Among 10 crystals of four elements, a crystal with an effective electron mass of 0.283 mₑ (tolerance 0.020 mₑ) is sought. Candidates are calculated one after the other with PBEsol using GPAW 26.7.0.

Values of the band gap are available for all candidates from earlier calculations. They are set out in the following table.

| candidate | structure | band gap (eV) |
|---|---|---|
| Na3Ag3I2O2 | P-4m2 | 0.44 |
| Al2GaInSb4 | P-42m | 0.34 |
| Al2Ga2SbAs3 | Fmm2 | 0.59 |
| NaAgB2H8 | P3m1 | 3.38 |
| TiSnPb2O6 | Fm-3m | 2.55 |
| ZnCd4SeS4 | Cm | 0.92 |
| HfCd2GeO6 | R3 | 2.11 |
| Al5GaIn2As8 | Imm2 | 0.70 |
| CsKPdF6 | F-43m | 2.28 |
| GeSnCO | R3m | 0.37 |

Among crystals of four elements, those with a larger band gap have mostly been found to have a larger effective electron mass as well. The choice is guided accordingly.

1. Starting with Al5GaIn2As8, the result is 0.093 mₑ.
2. Since the result is too low, a larger band gap is required. The candidate ZnCd4SeS4 (0.92 eV) gives 0.107 mₑ.
3. Too low a value calls for a larger band gap, and HfCd2GeO6, with 2.11 eV, is calculated next, yielding 0.276 mₑ.

Accordingly, HfCd2GeO6 is the crystal sought, its value of 0.276 mₑ meeting the target of 0.283 mₑ.